This section identifies which of 11 crystals of space group Fm-3m that contain oxygen has a lattice parameter a of 8.05 Å, within 0.03 Å. We calculated candidates one by one with MACE-MPA-0 in MACE. For each candidate, the table gives the known mean atomic mass.

```
candidate,mean atomic mass (u)
LiOsSi2O6,35
ZrRuPb2O6,70
La2MnNiO6,49
ScTaPb2O6,74
Ba2TaSnO6,67
Sr2TaAlO6,48
Ba2NaIO6,52
Sr2VInO6,44
La2AlFeO6,46
HfSnPb2O6,81
K2HfRuO6,45
```

We guided the choice by a trend seen in earlier results for crystals of space group Fm-3m that contain oxygen. Those with a higher mean atomic mass mostly show a larger lattice parameter a.

We began with Ba2TaSnO6, which gives 8.50 Å.

To lower the result, we chose Sr2VInO6, whose mean atomic mass is lower (44 u). This gives 8.06 Å.

The result lies within the tolerance. This crystal is the one sought for a target of 8.05 Å, found after two runs.